The search covers 11 crystals with the Heusler structure. Sought: an elastic constant C44 of 84 GPa within 3 GPa, calculated with PBEsol in the unnamed code, one candidate per run. Known mean nearest-neighbour distance per candidate, taken from previous calculations:

```json
[
  {"candidate": "FeRu2Sn", "mean nearest-neighbour distance (Å)": 2.662},
  {"candidate": "MnNi2Sb", "mean nearest-neighbour distance (Å)": 2.583},
  {"candidate": "InFeCo2", "mean nearest-neighbour distance (Å)": 2.548},
  {"candidate": "Ac2ZnHg", "mean nearest-neighbour distance (Å)": 3.387},
  {"candidate": "TiAl2Pt", "mean nearest-neighbour distance (Å)": 2.676},
  {"candidate": "Al2CuRh", "mean nearest-neighbour distance (Å)": 2.572},
  {"candidate": "V2FeW", "mean nearest-neighbour distance (Å)": 2.551},
  {"candidate": "AgPd2Sn", "mean nearest-neighbour distance (Å)": 2.768},
  {"candidate": "Ti2RuMo", "mean nearest-neighbour distance (Å)": 2.670},
  {"candidate": "VMn2Si", "mean nearest-neighbour distance (Å)": 2.425},
  {"candidate": "TaFeRu2", "mean nearest-neighbour distance (Å)": 2.643}
]
```

For crystals with the Heusler structure, mean nearest-neighbour distance and elastic constant C44 have mostly moved in opposite directions in earlier results: a larger mean nearest-neighbour distance, a lower elastic constant C44. Candidates are picked accordingly.

Starting with Ti2RuMo, the elastic constant C44 comes out as 57 GPa. Being below the target, this result points to a crystal with a smaller mean nearest-neighbour distance. InFeCo2, whose mean nearest-neighbour distance is 2.548 Å, gives 102 GPa. Linear estimate from the last two results: mean nearest-neighbour distance about 2.597 Å. Closest remaining candidate MnNi2Sb (2.583 Å) gives 84 GPa. That matches the target within tolerance. The search ends with this crystal.